**Which biaxial strain in the (11-20) plane gives AlCu7 (R-3m) the wanted volume per atom**

The goal is to find the biaxial strain in the (11-20) plane at which the volume per atom of AlCu7 (R-3m) comes to 11.983 Å³, give or take 0.020 Å³. The tool for this is EAM, run in LAMMPS 22 Jul 2025. Runs were possible at a fixed set of values, namely -2.4, -1.6, -0.8 and 0 %.

The first run, at 0 %, gives 12.185 Å³. So far the value is too high. Physics tells us that stretching a crystal usually gives it more volume. That points the search toward −1.6 %. The run there gives 11.969 Å³. This meets the target closely enough, and the search ends. Interpolation between the runs suggests that −1.496 % would give exactly 11.983 Å³.